Candidates: 9 films that contain platinum. Target: a net spin moment per atom of 0.40 μB, within 0.03 μB. Method WC, code FLEUR, one candidate per run. All calculations start from structures previously relaxed with PBE.

Previously calculated density of states near the Fermi level for each candidate:

| candidate | crystal structure | film | DOS within 0.2 eV of the Fermi level (states/eV per atom) |
|---|---|---|---|
| Co2Ni2PdPt(001) | – | 13 Å, Pd at the surface | 1.294 |
| MnPt3(111) | Cu3Au type | 6.8 Å | 1.106 |
| FeCo2Pt(110) | – | 8 Å, Pt at the surface | 1.052 |
| AlCo2Ni2Pt(001) | – | 13 Å, Al at the surface | 1.155 |
| Co2PdPt(110) | Pmmm | 4.4 Å | 1.356 |
| Ni2Pd3Pt5(101) | – | 11 Å, Ni at the surface | 1.961 |
| NiPdPt2(110) | Pmmm | 8.9 Å | 1.732 |
| Ni3Pt(111) | Cu3Au type | 6.3 Å | 1.873 |
| CoPt(101) | P4/mmm | 13.1 Å | 1.209 |

Among films that contain platinum, a higher density of states near the Fermi level mostly goes with a smaller net spin moment per atom, according to earlier results. The search uses this.

The search starts with MnPt3(111), which gives 1.14 μB. This is too high, so the next candidate has a higher density of states near the Fermi level: NiPdPt2(110), with 1.732 states/eV per atom. It gives 0.39 μB. It matches the target of 0.40 μB. Search complete after two runs.